### Searching crystals that contain aluminium for a given formation energy

Among 13 crystals that contain aluminium, one with a formation energy of -2.87 eV/atom, within 0.10 eV/atom, is wanted. Calculations with PBE in CP2K treat one candidate at a time.

The following table gives the volume per atom of the candidates. The values come from earlier calculations.

| candidate | structure | volume per atom (Å³) |
|---|---|---|
| Al6CoNiRu | P3m1 | 15.77 |
| Ti3Ta2Al11 | P4mm | 15.97 |
| Al5Co2Cu | Pm | 13.32 |
| Al6CoPt3 | P3m1 | 15.66 |
| AlGaCu2O4 | P2/m | 10.92 |
| ScAlSi2O7 | C2 | 10.72 |
| Nb4Al6Ag3Si3 | Pmm2 | 16.32 |
| AlWCN | P3m1 | 11.92 |
| LuAlGaInO6 | Cm | 11.99 |
| AlIn | P4/mmm | 22.35 |
| Ca2Al7GaO14 | P1 | 12.98 |
| Al4Pt3Ir | Pm | 15.41 |
| Al3InN4 | P3m1 | 11.95 |

For crystals that contain aluminium, previous results link the two properties. A larger volume per atom usually comes with a higher formation energy. This guides the choice.

The first candidate is Al6CoNiRu. Its formation energy comes out as -0.33 eV/atom. The result exceeds the target. We therefore turn to ScAlSi2O7, whose volume per atom of 10.72 Å³ is smaller. Its value is -2.94 eV/atom. The result falls within the tolerance around the target. This crystal is therefore the one looked for, found after two runs.